You want to know what strain along [100] under uniaxial stress brings the volume per atom of NbMnNiIr (Pmm2) to 13.417 Å³, give or take 0.008 Å³. I find out with PBEsol in VASP. I can run the calculations at -1, -0.5, 0, +0.5 and +1 % and at no other settings.

At -1 %, the first run comes out at 13.395 Å³. The value so far is too low. Since stretching a crystal usually gives it more volume, I move to -0.5 %, which gives 13.436 Å³. Although 13.417 Å³ falls between the results for the neighbouring settings -1 % and -0.5 %, neither of them comes within the tolerance, so the search ends without a match. Of the two, -0.5 % comes closest with 13.436 Å³, and interpolating linearly between them puts the target near -0.73 %.